The aim is to find the biaxial strain in the (100) plane at which the band gap of SrSnO3 (I4/mcm) reaches 2.635 eV within 0.040 eV. Each run uses rSCAN in VASP. The crystal structures had been relaxed beforehand with a different method, r2SCAN. Only the settings -3, -1.5, 0, +1.5 and +3 % are available for calculation.

Run 1 is at +1.5 % and gives 2.202 eV.
The value is too low. The direction is not yet known, so a further run is made at -1.5 %. It yields 2.611 eV.
The deviation from 2.635 eV is within the tolerance. In total, the search took two runs.